We seek a crystal with a change in volume per atom of −0.790 %, within 0.090 %, among 8 point defects in crystals that contain sulfur. Each candidate is calculated in turn with r2SCAN+rVV10, using the unnamed code.

For each candidate, earlier calculations provide the distance to the site's neighbours. They are summarised below.

| candidate | crystal structure | defect | mean distance to neighbours (Å) |
|---|---|---|---|
| CdCuAgSiS4 | I-4 | Au-doped, cell of 32 atoms | 2.495 |
| Ni3Pb2S2 | R-3m | Ga-doped, cell of 28 atoms | 2.357 |
| SnS2 | P6_3mc | Hf-doped, cell of 24 atoms | 2.565 |
| Bi2Te2S | R-3m | As-doped, cell of 35 atoms | 2.795 |
| GeSnS3 | P2_1/c | Br-doped, cell of 40 atoms | 2.668 |
| Cu3AsS4 | I-42m | Sn-doped, cell of 32 atoms | 2.408 |
| InAgS2 | I-42d | Pb-doped, cell of 32 atoms | 2.677 |
| Ge8Se7S | Pm | Br-doped, cell of 32 atoms | 2.901 |

For point defects in crystals that contain sulfur, the change in volume per atom has mostly decreased as the distance to the site's neighbours increased in earlier results. The choice of the next candidate follows this pattern.

The search starts with Hf-doped SnS2, which gives 0.040 %.

Too high a value calls for a larger distance to the site's neighbours. The candidate Br-doped GeSnS3, with 2.668 Å, is calculated next and gives 1.557 %.

The rule of thumb fails for Br-doped GeSnS3, whose result lies further from the target. Other factors besides the distance to the site's neighbours must play a role. The search proceeds. Since the result is too high, a candidate with a larger distance to the site's neighbours is chosen. Br-doped Ge8Se7S has a distance to the site's neighbours of 2.901 Å and gives −0.749 %.

This crystal is therefore the one sought, and the search ends.